Take 10 films with (100) faces that contain palladium. We look for a maximum atomic spin moment of 1.90 μB, with a tolerance of 0.10 μB. We calculate one crystal after another with PBE in SIESTA. Before these calculations, the crystal structures had been relaxed. The method for that was PBEsol.

The table below lists the density of states near the Fermi level for each candidate. These values come from earlier calculations.

\begin{tabular}{lrrr}
\hline
candidate & crystal structure & film & DOS within 0.2 eV of the Fermi level (states/eV per atom) \\
\hline
Ni3Pd2(100) & – & 7 Å, Pd at the surface & 1.639 \\
Co3Pd(100) & Imm2 & 7.7 Å & 1.053 \\
Ni3PdPt2(100) & – & 8 Å, Pt at the surface & 1.464 \\
Ni3AuPd(100) & – & 7 Å, Au at the surface & 1.627 \\
Co2Ni3Pd(100) & – & 8 Å, Co at the surface & 1.304 \\
Mn2Ni3Pd(100) & – & 8 Å, Mn at the surface & 0.864 \\
FeNi2Pd2Pt(100) & C2 & 4.3 Å & 1.117 \\
Ni3PdPt(100) & – & 7 Å, Pt at the surface & 1.690 \\
Ni5Pd(100) & – & 8 Å, Ni at the surface & 1.670 \\
InNi3Pd(100) & – & 7 Å, In at the surface & 1.374 \\
\hline
\end{tabular}

Earlier results for films with (100) faces that contain palladium show a trend. Those with a higher density of states near the Fermi level mostly have a smaller maximum atomic spin moment. We use this to guide the choice.

1. Take InNi3Pd(100) first. It gives 0.58 μB.
2. That is too low. So we want a crystal whose density of states near the Fermi level is lower. We take Co3Pd(100), with a density of states near the Fermi level of 1.053 states/eV per atom. It gives 2.02 μB.
3. A linear estimate from the last two points says the density of states near the Fermi level should be about 1.080 states/eV per atom. The closest remaining candidate is FeNi2Pd2Pt(100), with 1.117 states/eV per atom. Its result is 3.16 μB.
4. That is a step back. FeNi2Pd2Pt(100) moved away from the target, against the trend. So the density of states near the Fermi level alone does not decide it. Since the result is too high, I moved to Co2Ni3Pd(100), whose density of states near the Fermi level is higher at 1.304 states/eV per atom, and this gives 1.95 μB.

This meets 1.90 μB within the tolerance. So the search has found its crystal.